Calculations with PET-OMat-S+D3(BJ) in UPET serve to determine the share of Cd replaced by Zn at which CdTe (zinc blende) reaches a mean nearest-neighbour distance of 2.72 Å, within 0.01 Å. The accessible settings are limited to 0, 25, 50, 75 and 100 %, and no intermediate values can be run.

The first run, at 100 %, gives 2.64 Å. Because the opening run used the extreme setting and fell short of the target, the remaining options all lie on one side of it. Next in line is 50 %, with a result of 2.69 Å.

From a linear estimate through the last two runs, the target lies near 20 %. The run at 25 %, the closest available, gives 2.72 Å. That result lies within the tolerance, so the search stops here after three runs.